Selection of a crystal from crystals that contain vanadium by its formation energy

The question is which of 12 crystals that contain vanadium has a formation energy of -0.630 eV/atom, within 0.090 eV/atom. The formation energy is calculated for one candidate at a time with PBE in VASP 6.6.1.

The following table lists the previously calculated mean nearest-neighbour distance of each candidate.

\begin{tabular}{lrr}
\hline
candidate & structure & mean nearest-neighbour distance (Å) \\
\hline
TaVTeSe7 & P1 & 2.63 \\
VFeO4 & I-4m2 & 1.89 \\
Hf2TiVN4 & P2/m & 2.18 \\
Ba2VSnO6 & P4/mmm & 2.17 \\
TiVW & Imma & 2.70 \\
VMnCrAlO6 & R3 & 1.93 \\
VGeSnC & Pmm2 & 2.14 \\
Nb4V2C3 & P-3m1 & 2.13 \\
VWB4 & P-6m2 & 1.91 \\
NbVMo2O8 & Cmm2 & 1.96 \\
TaV2C3 & Immm & 2.11 \\
VWGe & I4mm & 2.67 \\
\hline
\end{tabular}

For crystals that contain vanadium, earlier results show that a larger mean nearest-neighbour distance mostly goes with a higher formation energy. This was used to guide the choice.

1. TaVTeSe7 was calculated first and gives -0.412 eV/atom.
2. To bring the result down, Ba2VSnO6 was tried, having a smaller mean nearest-neighbour distance of 2.17 Å. It gives -2.407 eV/atom.
3. As the result is below the target, Hf2TiVN4 was chosen next for its larger mean nearest-neighbour distance (2.18 Å). This gives -1.543 eV/atom.

No crystal meeting the criterion was identified in three runs. The required mean nearest-neighbour distance is estimated to lie between 2.18 Å and 2.63 Å, judging from the results obtained and the rule followed in the search. None of the candidates not yet computed has a value in that range. The best result was recorded for TaVTeSe7: -0.412 eV/atom.